**The strain along [001] under uniaxial stress at which BaTiO3 (P4mm) reaches the wanted volume per atom**

You wanted to know what strain along [001] under uniaxial stress brings the volume per atom of BaTiO3 (P4mm) to 13.599 Å³, give or take 0.010 Å³. I ran PBE calculations in VASP to find out. We can run at -1.2, 0, +1.2 and +2.4 %, but not at anything in between or beyond those.

I started at 0 %, which gave 13.503 Å³. So far the value had come out too low. As stretching a crystal usually gives it more volume, the sensible next step was +1.2 %, and that run gave 13.597 Å³. That falls within the tolerance, so no further runs were needed.